This section looks at the density of CsPbCl3 (cubic perovskite). We look for the biaxial strain in the (001) plane where it equals 4.137 g/cm³, within 0.007 g/cm³. All runs use r2SCAN in GPAW 26.7.0. The runs are limited to -1, -0.5, 0, +0.5 and +1 %.

We start at 0 %. The result is 4.088 g/cm³.

The value so far is too low. We know that stretching a crystal usually lowers its density. So the next run used -0.5 %. It gave 4.124 g/cm³.

We moved in the right direction but did not reach the target. So we continue to -1 %. The result is 4.159 g/cm³.

-1 % and -0.5 % are neighbouring settings. Their results enclose the target of 4.137 g/cm³. Still, both miss the tolerance. The nearer result is for -0.5 %, at 4.124 g/cm³. A straight line between them meets the target at about -0.69 %.

The next table shows every run in the order it was done.

| strain (%) | density (g/cm³) |
|---|---|
| 0 | 4.088 |
| -0.5 | 4.124 |
| -1 | 4.159 |